# Matching a required electron affinity within a set of films with (11-20) faces

The task is to find which of 12 films with (11-20) faces has an electron affinity of 2.7 eV, within 0.1 eV. The electron affinity is calculated with PBE0@PBE in GPAW, one candidate at a time. Before these calculations were made, the structures were relaxed with PBE, a different method.

We begin from the band gap of the candidates, available from earlier calculations and listed below.

```
candidate	crystal structure	film	band gap (eV)
Sr3Ca2PbCl12(11-20)	–	8 Å, Ca at the surface	6.05
Ga2AsP(11-20)	R3m	6.0 Å	1.67
CsLaNF(11-20)	R3m	5.8 Å	2.10
GeTe(11-20)	R3m	6.3 Å	1.67
Y2SeO2(11-20)	P-3m1	7.7 Å	3.89
AlP(11-20)	wurtzite	7.8 Å	3.32
YAlO3(11-20)	R-3c	5.3 Å	6.28
AlIn2AsP2(11-20)	P3m1	4.2 Å	3.25
CdS(11-20)	wurtzite	6.3 Å	3.60
InAlSb2(11-20)	R3m	6.8 Å	1.26
MgZnCdTe3(11-20)	P3m1	4.5 Å	3.76
SiGe(11-20)	wurtzite	9.9 Å, H-capped	2.59
```

Within films with (11-20) faces, earlier results show a larger band gap mostly paired with a smaller electron affinity, and this is what guides the choice here. For Y2SeO2(11-20), the first candidate, the calculation gives an electron affinity of 1.6 eV. This is too low, so the next candidate should have a smaller band gap: SiGe(11-20), with a band gap of 2.59 eV. It gives 2.7 eV. Since the result is within the tolerance, the search has found its crystal.